**A target band gap among crystals of three elements**

This section describes a search over 12 crystals of three elements. The target is a band gap of 6.55 eV, with a tolerance of 0.20 eV, and each band gap is computed with mBJ in VASP, one candidate at a time. We took the structures as relaxed with PBEsol and did not relax them again. The mean atomic mass is known beforehand for all candidates and is given in the following table.

```
candidate          mean atomic mass (u)
MgZn3F8 (Immm)                     31.0
Na2Si2O5 (I4_1/a)                  20.2
SnTeO4 (Cmmm)                      51.7
MgZnSe2 (P-4m2)                    61.9
ZnHg2Te3 (Cc)                     141.6
MgBe2H6 (C222)                      5.4
SiGe3O8 (P2)                       31.2
TiGe3O8 (C2/m)                     32.8
YNbO4 (C2/c)                       41.0
HfVO4 (Cm)                         48.9
YAl3O6 (R3)                        26.6
SiGeO4 (C2)                        27.5
```

In crystals of three elements, as earlier results show, the band gap mostly decreases as the mean atomic mass becomes higher. This served as our guide in the search.

For MgBe2H6, the first candidate, the calculated band gap is 6.91 eV.

Too high, so we move to a higher mean atomic mass. The candidate Na2Si2O5 has 20.2 u and gives 7.78 eV.

The result for Na2Si2O5 moved away from the target, against the rule of thumb, so the mean atomic mass is not all that counts. We continue the search. To bring the value down, we take YNbO4, which has a higher mean atomic mass (41.0 u). This gives 4.40 eV.

A linear estimate from the last two results gives a mean atomic mass of about 27.8 u. The closest remaining candidate is SiGeO4, at 27.5 u. It gives 6.43 eV.

Since this crystal meets the target, we stop here.